Among 10 crystals that contain magnesium, we looked for a density of 5.498 g/cm³ to within 0.100 g/cm³, calculating one candidate at a time with WC in SIESTA 5.4.2.

The mean atomic mass was already known for every candidate and is listed below.

| candidate | mean atomic mass (u) |
|---|---|
| Mg3ZnO4 (Cmmm) | 25 |
| Mg2SnO4 (spinel) | 33 |
| Li2Mg2CS (P4mm) | 18 |
| MgAg (CsCl type) | 66 |
| Mg4In8Sb3As (Cm) | 91 |
| Mg8SiGe3 (Pm-3m) | 37 |
| Mg2Zn5CdO8 (Pm) | 38 |
| MgZrN2 (R-3m) | 36 |
| MgAl3 (Cmmm) | 26 |
| Mg3Au (P-6m2) | 67 |

Earlier results had shown that, for crystals that contain magnesium, the mean atomic mass and density mostly rise together, a higher mean atomic mass going with a higher density. This informed the choice. For Mg2SnO4, the first candidate, the result was 4.752 g/cm³. Since the result was too low, we chose Mg2Zn5CdO8, with a higher mean atomic mass (38 u). Its result was 5.160 g/cm³. This was too low, so a crystal with a higher mean atomic mass came next: Mg3Au, whose mean atomic mass is 67 u. It gave 5.486 g/cm³. The result was within the tolerance, and the search ended with this crystal.